Determination of the biaxial strain in the (100) plane at which Sr2TaInO6 (C2/m) attains a target band gap

The aim was to find the biaxial strain in the (100) plane for which the band gap of Sr2TaInO6 (C2/m) equals 3.725 eV to within 0.020 eV. To this end, PBEsol calculations were run with SIESTA. The accessible settings are restricted to 0, +1, +2 and +3 %, and no runs are possible at any other value.

Initially, 0 % was used, and 3.831 eV was obtained. A value above the target was obtained in the first run, which used a setting at one end of the range. The search is therefore continued on the one remaining side, with +2 %. The result is 3.627 eV. Drawing a straight line through the last two points yields about +1.0 % for the target. The next run was therefore performed at +1 %, giving 3.730 eV. The tolerance is met, and the search is concluded with three runs in total.